We want a crystal with a band gap of 1.26 eV, to within 0.10 eV, from a list of 14 crystals that contain gallium. The calculations, with r2SCAN in GPAW, go one candidate at a time. Before these calculations, each structure was relaxed with another method, PBE.

The mean atomic mass needs no new calculation, since it is known for every candidate. Here it is.

```
candidate,structure,mean atomic mass (u)
AlGa5P6,P3m1,46.79
Al2Ga2AsN3,Cm,38.79
Al2GaInO6,P-6m2,33.45
Al4Ga2SbAs4P,C222,58.32
Zn4GaInO7,P6_3/mmc,42.93
GaAs,Pa-3,72.32
NbGa3,I4/mmm,75.52
Al5GaAs2P4,Pm,39.86
Sc5Ga2N7,C2/m,33.02
Ga2GeC,P6_3/mmc,56.02
GaIn2P3,P3m1,65.38
Al2Ga4Bi3P3,P-4m2,87.73
Nb3Ga,Pm-3n,87.11
ScAlGa2N4,P3m1,33.43
```

For crystals that contain gallium, earlier results suggest a useful rule: where the mean atomic mass is higher, the band gap is mostly smaller. This helps decide which candidate to try.

1. For Ga2GeC, tried first, the band gap is 0.00 eV.
2. Since the value falls short, the search moves to ScAlGa2N4, whose mean atomic mass of 33.43 u is lower. It gives 2.89 eV.
3. A straight line through the last two results puts the target at a mean atomic mass of about 46.17 u. Of the candidates left, AlGa5P6 comes nearest (46.79 u), and it gives 1.77 eV.

That is where the search ends without a match. Judging by the results so far and the rule that guided the search, the crystal we are after should have a mean atomic mass between 46.79 u and 56.02 u, yet none of the candidates not yet tried falls in that range. The closest result, 1.77 eV, came from AlGa5P6.